Calculations with PBE in VASP are used to find the strain along [1-100] under uniaxial stress at which the mean nearest-neighbour distance of Cs2MnNiI6 (P-3m1) comes to 3.062 Å, within 0.001 Å. The choice of setting is confined to -3.6, -2.4, -1.2 and 0 %, as runs cannot be performed anywhere else.

A first run was made at 0 %, giving 3.072 Å. The result so far is too high. Given that stretching a crystal usually moves its atoms apart, the appropriate next setting is -2.4 %, and the value obtained with it is 3.053 Å. A straight line through the last two runs reaches the target at about -1.3 %. The nearest available setting, -1.2 %, was run next and gave 3.062 Å. The tolerance is met, so the search is ended here.